## Selection of crystals of space group Pm-3m by volume per atom

Starting from 12 crystals of space group Pm-3m, candidates were calculated one by one with MACE-MPA-0 in MACE 0.3.16 to find one with a volume per atom of 27.33 Å³, within 0.80 Å³. The mean atomic mass of every candidate was already known and is listed below.

| candidate | mean atomic mass (u) |
|---|---|
| SnPb3Te4 | 156.34 |
| Mn3GeC | 49.89 |
| BaCd3Se4 | 98.81 |
| Sr3SbN | 79.73 |
| SnPb3Se4 | 132.02 |
| Fe3PdN | 57.59 |
| Ti4O | 41.49 |
| SnPb3S4 | 108.57 |
| Hf3NbC4 | 84.55 |
| Ba3GeO | 100.12 |
| Ca3MnO4 | 29.90 |
| Ca3MgO4 | 26.07 |

Candidates were chosen using a trend seen in earlier results for crystals of space group Pm-3m, where a higher mean atomic mass mostly came with a larger volume per atom.

1. The search began with Hf3NbC4, whose volume per atom came out as 12.27 Å³.
2. Since the value was too low, SnPb3Te4 was calculated next, as its mean atomic mass of 156.34 u was higher. The result was 34.75 Å³.
3. The straight line through the two latest results met the target at a mean atomic mass of about 132.64 u, and SnPb3Se4, at 132.02 u, was the nearest candidate left. It gave 29.60 Å³.
4. A linear estimate from the last two results placed the target near a mean atomic mass of 121.30 u. The closest remaining candidate was SnPb3S4, at 108.57 u, which gave 26.71 Å³.

This crystal satisfied the target within the tolerance, and no further candidates were checked.